Task: find the strain along [0001] under uniaxial stress at which the transverse strain of TaWN2 (P3m1) reaches 0.910 %, within 0.100 %. Calculations with PET-OMat-S in UPET. Runs are available only at -2, -1, +1 and +2 %.

Start at -1 %. Result: 0.471 %. Value so far is too low. Since a crystal that is stretched in one direction usually shrinks across it, the next setting is -2 %, which gives 0.932 %. The result is close enough to 0.910 %. Search ends. Exactly 0.910 % would lie near -1.95 %, interpolating between the runs.